Exercise: a search through crystals that contain magnesium for a chosen minimum direct gap

We have 12 crystals that contain magnesium and want the one with a minimum direct gap of 2.066 eV, allowing 0.200 eV. The minimum direct gap is calculated with HSEsol in the unnamed code for one candidate at a time. The atomic positions and cell shapes were relaxed with PBE first. For every candidate, the mean atomic mass is known in advance. Here are the values:

```
candidate   structure  mean atomic mass (u)
MgPb2Te2Se      P-3m1                128.81
MgZn2CdO4        Amm2                 41.43
Mg4Cu4AsP3      P-43m                 43.27
MgGeO3            R-3                 28.99
MgSnB2O6          R-3                 26.06
Mg2PbSe2S       P-3m1                 74.30
Mg4ZnO5          I4/m                 24.26
Mg2ZnCdO4          Cm                 36.30
MgIn2O4        spinel                 45.42
La4MgS6O       P6_3mc                 65.69
Sr2MgWO6        Fm-3m                 47.94
Mg2ZrTiS6          R3                 38.01
```

Among crystals that contain magnesium, earlier results show the minimum direct gap mostly falling as the mean atomic mass rises: a higher mean atomic mass usually means a smaller minimum direct gap. This guides the search. Starting with MgGeO3, we get a minimum direct gap of 5.469 eV. The result is above the target. We therefore pick a crystal with a higher mean atomic mass, Mg2PbSe2S (74.30 u), and get 2.113 eV. We are within the tolerance now, so the search stops here with this crystal after two runs.